At which biaxial strain in the (001) plane does Hf2SiSnO8 (I-4m2) have a mean nearest-neighbour distance of 1.845 Å? A deviation of up to 0.001 Å is accepted. The search uses r2SCAN calculations run in VASP. The set of accessible settings is limited to -1, 0, +1 and +2 %.

At +1 %, the first run gives 1.840 Å. The last result was too low. It follows from physics that stretching a crystal usually moves its atoms apart. The search accordingly proceeds to +2 %. The run gives 1.845 Å. This lies within the tolerance. The search ends after two runs.